The aim is to identify which of 10 crystals that contain oxygen has a minimum direct gap of 2.27 eV, within 0.05 eV. The minimum direct gap is calculated for one candidate at a time with vdW-DF3-opt2 in Quantum ESPRESSO 7.5. These calculations start from structures relaxed with a different method, HSE06.

The candidates and their previously known mean atomic masses are as follows.

```
candidate,structure,mean atomic mass (u)
Ba3ZrTi2O9,P-3m1,49.53
Ba2ZrHfO6,P4/mmm,64.04
Y3NbO7,Cmcm,42.87
Ba3Ti2SnO9,P-3m1,51.36
Ba2ZrGeO6,P4/mmm,53.45
CuScO2,R-3m,35.12
Ta2O5,C2/m,63.13
Ba3HfTi2O9,P-3m1,55.35
Ta2ZnO6,P4_2/mnm,58.14
Ba2ZrSnO6,P4/mmm,58.06
```

The choice of candidates is guided by earlier results for crystals that contain oxygen, in which a higher mean atomic mass mostly goes with a larger minimum direct gap.

1. Starting with Ta2O5, a value of 3.45 eV was obtained.
2. To bring the value down, the search moved to a lower mean atomic mass: Y3NbO7, with 42.87 u, gave 3.15 eV.
3. As the last result is too high, CuScO2, with a lower mean atomic mass (35.12 u), was calculated next and gave 2.26 eV.

With this result inside the tolerance, the search among the crystals was concluded after three runs.